Finding the biaxial strain in the (001) plane that gives PtSn2 (fluorite) a wanted maximum zone-centre phonon frequency without LO shift

We want to find the biaxial strain in the (001) plane at which the maximum zone-centre phonon frequency without LO shift of PtSn2 (fluorite) reaches 141 cm⁻¹, within 1 cm⁻¹. To answer this, we run calculations with PET-OMat-S in UPET 0.3.1. Our runs are limited to the settings -2.4, -1.6, -0.8 and 0 %.

The search starts at 0 %, where the result is 129 cm⁻¹. I start at one end of the range, and the result falls short. This leaves settings on one side only. With −0.8 %, the value becomes 134 cm⁻¹.

A straight line through the last two runs reaches the target at about −1.92 %. The nearest available setting is −1.6 %, which gives 139 cm⁻¹. Since the last step brings us closer without reaching the target, we go on to −2.4 %, which gives 144 cm⁻¹. Settings −2.4 % and −1.6 % sit next to each other, and their results enclose 141 cm⁻¹. Neither one is close enough, so the search ends without a match. The nearest result comes from −1.6 % (139 cm⁻¹). Interpolating linearly between them gives about −1.92 %.